The question here is which pressure gives ZnS (zinc blende) a Grüneisen parameter of 0.76, within 0.02, and we settled it with PBEsol calculations in VASP 6.6.1. Calculations are available only at 0, 2.5, 5, 7.5 and 10 GPa, so the answer is limited to these settings.

The search began at 2.5 GPa, where the value is 0.67.

The value is below the target, but a single run gives no direction, so we tried 7.5 GPa next and obtained 0.43.

A linear estimate from the last two runs points to about 0.6 GPa. We used 0 GPa, as near to this as possible, and found 0.77.

This lies within the tolerance around the target of 0.76, so the search ends after three runs.